Using vdW-DF-cx in SIESTA, we look for the biaxial strain in the (0001) plane that brings the maximum zone-centre phonon frequency without LO shift of SnS2 (CdI2 type) to 337.7 cm⁻¹, with a tolerance of 0.7 cm⁻¹. The available settings are limited to -1, -0.5, 0, +0.5 and +1 %.

We start at 0 % and get 328.3 cm⁻¹. Too low so far. To see which way the value moves, we make a second run at −1 %, which gives 337.6 cm⁻¹. That is within the tolerance, so the search ends here.